Which of 16 crystals that contain magnesium has a band gap of 2.8 eV, within 0.2 eV? Candidates are calculated one by one with LDA in GPAW. These calculations start from structures relaxed with r2SCAN.

The table lists the known mean atomic mass of each candidate.

| candidate | mean atomic mass (u) |
|---|---|
| MgMn6Ge5Sn (P-6m2) | 64 |
| MgMn6GeSn5 (P6mm) | 78 |
| Mg3HgSe2S2 (Cm) | 62 |
| BaMg2As2 (P-3m1) | 67 |
| LiMg2Hg (Heusler) | 64 |
| MgZn3Cd4O8 (P1) | 50 |
| MgF2 (fluorite) | 21 |
| MgCu2GeTe4 (I-42m) | 92 |
| MgZn2Se2S (P3m1) | 58 |
| Mg2ZnHgTe3S (Cm) | 91 |
| MgZn2Te3 (P3m1) | 90 |
| Mg2GeSnO6 (R3) | 34 |
| MgO (wurtzite) | 20 |
| SrMgTe2 (R-3m) | 92 |
| Mg3CdSeS3 (R3m) | 45 |
| MgF2 (rutile) | 21 |

Guide for the selection: in earlier results for crystals that contain magnesium, mean atomic masses and band gaps mostly move in opposite directions.

Run 1, Mg3HgSe2S2: 1.1 eV. Result too low. Next candidate Mg3CdSeS3, mean atomic mass 45 u, lower than before. Result 2.1 eV. Linear estimate: mean atomic mass near 33 u. Mg2GeSnO6, at 34 u, is nearest among those left and gives 3.2 eV. Search closed without a match. From the results so far and the selection rule, the wanted crystal should have a mean atomic mass between 34 u and 45 u, but none of the untried candidates falls in that range. Closest result: 3.2 eV for Mg2GeSnO6.